Calculations with revPBE in ABINIT 10.8.3, one candidate at a time, look for a density of states near the Fermi level of 0.45 states/eV per atom within 0.04 states/eV per atom among 11 elemental crystals.

Known mean nearest-neighbour distances of the candidates, taken from earlier calculations, are listed below.

```
candidate   mean nearest-neighbour distance (Å)
Ta (fcc)                                   3.00
Mo (bcc)                                   2.75
Ti (hcp)                                   2.90
Ba (bcc)                                   4.43
Si (Pm-3m)                                 2.54
Ta (bcc)                                   2.89
Zr (hcp)                                   3.20
Ta (Pm-3n)                                 2.74
Bi (Pm-3m)                                 3.30
Al (hcp)                                   2.84
Sc (hcp)                                   3.25
```

Among elemental crystals, those with a larger mean nearest-neighbour distance have mostly had a higher density of states near the Fermi level in earlier results, which guides the search.

For Mo, the first candidate, density of states near the Fermi level is 0.63 states/eV per atom. The value is above the target, so the next candidate has a smaller mean nearest-neighbour distance. This is Si (2.54 Å), which gives 0.44 states/eV per atom. Match found after two runs: this crystal meets 0.45 states/eV per atom within tolerance.